The question addressed is which pressure gives Pt (fcc) a volume per atom of 14.781 Å³ to within 0.040 Å³. The answer comes from a series of PET-OMAD-S calculations in UPET. Runs are possible only at the following settings: 0, 4, 8 and 16 GPa.

A first calculation at 0 GPa yields 14.997 Å³. It is known that pressure lowers the volume per atom. With the value so far too high, the workflow continues on the side this indicates and calculates 8 GPa, which yields 14.585 Å³. A linear estimate based on the last two runs gives about 4.2 GPa, and the run at the nearest available setting, 4 GPa, results in 14.780 Å³. The result is within the tolerance, so the workflow accepts it and stops the search.